This section determines the share of Ti replaced by V that gives TiFe (CsCl type) a volume per atom of 11.935 Å³, within 0.050 Å³, from PET-OMat-S calculations in UPET. The available settings are limited to 0, 33.3, 66.7 and 100 %.

A first run at 33.3 % gives a value of 12.528 Å³. This is too high, and a single run does not show which way to go, so we add a run at 0 %. It gives 12.884 Å³.

A linear estimate from the last two runs places the target near 89 %. We run the closest available setting, 100 %, and obtain 11.915 Å³. This meets the target: at 100 %, the value is 11.915 Å³, after three runs in total.